Which share of Ga replaced by Sc gives GaCuO2 (R-3m) an entropy at 298 K of 22.07 J/(K·mol of atoms), within 0.10 J/(K·mol of atoms)? Runs with PBEsol in VASP settle it. The available settings are 0, 33.3, 66.7 and 100 %, and no others.

The run at 0 % comes first and returns 20.88 J/(K·mol of atoms). The first run used an end setting of the range and its result was too low, so only settings on one side remain. The next is 66.7 %, which gives 22.35 J/(K·mol of atoms). Since the runs at 0 % and 66.7 % bracket the target, we try 33.3 % in between and get 21.82 J/(K·mol of atoms). No setting reaches the target 22.07 J/(K·mol of atoms) within the tolerance. The target lies between the results for the neighbouring settings 33.3 % and 66.7 %, and the closer one is 33.3 % with 21.82 J/(K·mol of atoms). Linear interpolation puts the target at about 49 %.

The table lists all runs described above in the order in which they were made.

| share replaced (%) | entropy at 298 K (J/(K·mol of atoms)) |
|---|---|
| 0 | 20.88 |
| 66.7 | 22.35 |
| 33.3 | 21.82 |